**Tuning the electronic permittivity of SiO2 (I-42d) through the pressure**

For SiO2 (I-42d), the pressure is varied until the electronic permittivity reaches 2.42 within 0.02, with each run calculated by PBEsol in Quantum ESPRESSO. Before these calculations, the structures were relaxed with a different method, PBE. At settings other than 0, 2.5, 5 and 7.5 GPa, no runs could be done.

We start at 7.5 GPa, which gives 2.53. With the first run at the limit of the range and its value too high, only the settings on the far side were left to try. 5 GPa came next and gave 2.43. This is within the tolerance, so the search ended after two runs.